Finding a target minimum direct gap among films with (100) faces

The target is a minimum direct gap of 2.094 eV, with a tolerance of 0.100 eV. The candidates are 12 films with (100) faces. The minimum direct gap comes from PBE calculations in the unnamed plane-wave code, one crystal at a time.

The mean nearest-neighbour distances of the candidates come from earlier calculations. They are as follows.

| candidate | crystal structure | film | mean nearest-neighbour distance (Å) |
|---|---|---|---|
| Pb6Te2SeS3(100) | C2/m | 19.8 Å | 2.94 |
| Sc2GeTe3Se(100) | Imm2 | 11.6 Å | 2.70 |
| BAsO4(100) | I-4 | 4.6 Å | 1.49 |
| Li2GeO3(100) | Cmc2_1 | 4.8 Å | 1.80 |
| TiNbO4(100) | P-42_1m | 9.5 Å | 1.90 |
| ZrO2(100) | P4_2/nmc | 7.2 Å | 2.02 |
| BiSbSe3(100) | Pnma | 5.8 Å | 2.71 |
| TaVO5(100) | Pmn2_1 | 9.4 Å | 1.76 |
| SnSiO4(100) | P-42_1m | 6.8 Å | 1.75 |
| ScPO4(100) | I-4 | 8.6 Å | 1.60 |
| Sr3Ca3Ti6S4O14(100) | – | 8 Å, S at the surface | 2.08 |
| Mg2SnO4(100) | Pbam | 5.2 Å | 1.97 |

The choice is guided by earlier results for films with (100) faces. In these, a larger mean nearest-neighbour distance mostly comes with a smaller minimum direct gap. BiSbSe3(100) is calculated first. It gives 1.229 eV. This is too low. A crystal with a smaller mean nearest-neighbour distance is next: Sr3Ca3Ti6S4O14(100), with 2.08 Å. It gives 1.416 eV. Too low. Li2GeO3(100) is chosen next for its smaller mean nearest-neighbour distance of 1.80 Å. The result is 3.572 eV. The last two points, joined by a straight line, reach the target near a mean nearest-neighbour distance of 1.99 Å. Mg2SnO4(100) is the nearest candidate left (1.97 Å). It gives 2.172 eV. The crystal meets the target. No further candidates are needed.